## Screening nitrogen-doped crystals by substitution energy

Task: find, among 10 nitrogen-doped crystals, a crystal whose substitution energy is 4.831 eV (tolerance 0.200 eV). Method: PBE, program: unnamed code, one candidate per run.

From earlier calculations, the change in volume per atom of every candidate is known. The values are:

```
candidate  crystal structure                                                              defect  change in volume (%)
NiSbO3                    R3                                           N-doped, cell of 40 atoms                 -0.52
Ba2TiSnO6               Pmm2                                           N-doped, cell of 40 atoms                  0.14
ZrTiPb2O6               P4mm                                           N-doped, cell of 40 atoms                  0.33
BaTiO3                  Cmm2  N-doped, +2.4% biaxial strain in the (110) plane, cell of 30 atoms                  0.12
Mg3AlGaO6                R3m                                           N-doped, cell of 44 atoms                  0.43
TaMoC2                 P-6m2                                           N-doped, cell of 48 atoms                 -0.22
MgZnO2                    Cm                                           N-doped, cell of 32 atoms                  0.67
LiInO                 P4/mmm                                           N-doped, cell of 24 atoms                  1.10
SnSO                   P2_13                                           N-doped, cell of 48 atoms                  0.10
TaSi5C6                 P3m1                                           N-doped, cell of 48 atoms                 -0.38
```

Within nitrogen-doped crystals, earlier results show that candidates with a larger change in volume per atom mostly have a higher substitution energy. The next candidate is chosen accordingly.

N-doped ZrTiPb2O6 is calculated first and gives 5.230 eV.

The value is above the target. The next candidate, N-doped Ba2TiSnO6, has a smaller change in volume per atom of 0.14 % and yields 5.159 eV.

Since the value exceeds the target, we move to a smaller change in volume per atom and take N-doped SnSO, whose change in volume per atom is 0.10 %. The result is 4.062 eV.

The last result is too low, so the next candidate has a larger change in volume per atom: N-doped BaTiO3, with 0.12 %. It gives 4.923 eV.

The tolerance is met, and the search ends with this crystal.